### A crystal with the wanted elastic constant C44 among crystals that contain nickel

Among 8 crystals that contain nickel, I looked for one with an elastic constant C44 of 184.5 GPa, within 6.0 GPa, calculating one at a time with LDA in SIESTA. For each candidate, the volume per atom is known from previous calculations:

| candidate | volume per atom (Å³) |
|---|---|
| FeNi (P4/mmm) | 10.3 |
| NiRu (P4/mmm) | 11.6 |
| Ni2TeSe (P4mm) | 17.7 |
| Al2NiRh (P4/mmm) | 12.2 |
| FeNi3 (Cu3Au type) | 10.2 |
| NiPd3 (Cu3Au type) | 13.2 |
| MgGaNi2 (Heusler) | 12.1 |
| NiSn (CsCl type) | 15.2 |

The guide here was a trend from earlier results for crystals that contain nickel, in which a larger volume per atom mostly comes with a lower elastic constant C44.

The first candidate was FeNi, and its elastic constant C44 came out as 171.8 GPa. The value was below the target. Going to a smaller volume per atom meant FeNi3, at 10.2 Å³, which gave 182.0 GPa. That puts it within the tolerance, so I stopped the search with this crystal.